For Zn3HgS4 (Pm), the question is what pressure gives a lattice parameter c of 6.683 Å, within 0.008 Å. Runs at different settings were calculated in SIESTA with PBE+D3. Only a fixed set of settings is available for the runs, namely 0, 1.5, 3, 4.5 and 6 GPa.

The value at 0 GPa, the first setting tried, is 6.805 Å. Because pressure usually shortens the lattice parameters, and the value at this point is too high, it makes sense to move to 3 GPa. This run gave 6.718 Å.

A straight line through the last two runs reaches the target at about 4.2 GPa. The nearest setting available is 4.5 GPa, which gives 6.678 Å. This meets the target of 6.683 Å within the tolerance, and the search ends.